### MgO (rock salt): finding the biaxial strain in the (111) plane that gives the wanted transverse speed of sound

At what biaxial strain in the (111) plane does the transverse speed of sound of MgO (rock salt) reach 6.024 km/s, within 0.020 km/s? We answer this with PBEsol calculations in Quantum ESPRESSO 7.5. Only a fixed set of settings can be run: -3.6, -2.4, -1.2 and 0 %.

We start at 0 %. The result is 5.915 km/s. The first run sat at one end of the settings, and the value was too low. There is nowhere to go but the other way. So the next run uses -1.2 %, which gives 6.026 km/s. That is within the tolerance, so the search stops here. Between the runs, interpolation gives about -1.18 % for exactly 6.024 km/s.